This memo covers a search through 9 crystals with the rock-salt structure for a minimum direct gap of 2.9 eV, with a tolerance of 0.1 eV. I run LDA (VWN) calculations in FLEUR MaX-R8.1 on one candidate at a time. All structures used here had already been relaxed with PBE. The mean atomic mass is already known for every candidate and is listed below.

```
candidate  mean atomic mass (u)
BaO                        76.7
BaSe                      108.2
BaTe                      132.5
NaBr                       51.4
RbF                        52.2
CaSe                       59.5
MgO                        20.2
PbTe                      167.4
BaS                        84.7
```

Earlier results for crystals with the rock-salt structure show that those with a higher mean atomic mass mostly have a smaller minimum direct gap. This relation guides the choice among the candidates. First run: BaSe, giving 2.1 eV. Since the result is below the target, I picked a crystal with a lower mean atomic mass: BaS, at 84.7 u. It gives 2.2 eV. That is too low, so the next candidate should have a lower mean atomic mass. I chose CaSe, whose mean atomic mass is 59.5 u. It gives 2.9 eV. This is the crystal I was looking for, so the search ends here.